Screening of crystals of three elements for a target value of minimum direct gap

The aim is to identify which of 14 crystals of three elements has a minimum direct gap of 0.752 eV, within 0.100 eV. The minimum direct gap is calculated for one candidate at a time with PBEsol+D3(BJ) in GPAW. All structures were relaxed beforehand with PBE, and these geometries were kept for the present calculations.

For guidance, the mean atomic mass of every candidate, known in advance, is tabulated below.

| candidate | mean atomic mass (u) |
|---|---|
| GaInO3 (R32) | 46.5 |
| Ga2InP3 (P6_3mc) | 57.9 |
| GaAl3As4 (Pm) | 56.3 |
| CsSnBr3 (cubic perovskite) | 98.3 |
| CdSnF6 (R-3) | 43.1 |
| GaInP2 (R3m) | 61.6 |
| BaCO3 (Pnma) | 39.5 |
| MgZn3O4 (Amm2) | 35.6 |
| GaInN2 (Pmc2_1) | 53.1 |
| Ga4B3P7 (Cm) | 37.7 |
| ZnCdTe2 (R3m) | 108.2 |
| RbClO3 (R3m) | 33.8 |
| CdSO4 (Pmn2_1) | 34.7 |
| LiInSe2 (Pna2_1) | 69.9 |

Earlier results for crystals of three elements show that those with a higher mean atomic mass mostly have a smaller minimum direct gap. This is used to guide the choice of candidates.

GaInP2 was calculated first and yielded 0.496 eV.

Being below the target, the result points to a lower mean atomic mass. For Ga2InP3 (mean atomic mass 57.9 u), the calculation gave 0.763 eV.

The target of 0.752 eV is thereby met within the tolerance, and this crystal is identified as the one sought.